# The uniaxial stress of TiSn2Se4S2 (P3m1) as a function of strain along [11-20] under uniaxial stress

The aim of this series is to determine at which strain along [11-20] under uniaxial stress the uniaxial stress of TiSn2Se4S2 (P3m1) reaches -0.8 GPa, within 0.1 GPa. Calculations with CHGNet 0.3.0+D3(BJ) in the chgnet package are used to answer this. Only the settings -2, -1, +1 and +2 % are open to calculation in the present work.

The initial run was made at +2 % and produced 0.7 GPa. It is established that more stretching needs more tensile stress. Given that the value so far is too high, the next setting to examine is -1 %, and its result is -0.4 GPa.

A straight line through the last two runs reaches the target at about -2.1 %. The nearest available setting is -2 %, which gave -0.8 GPa. The run at -2 %, with -0.8 GPa, satisfies the target of -0.8 GPa. In total, three runs were made.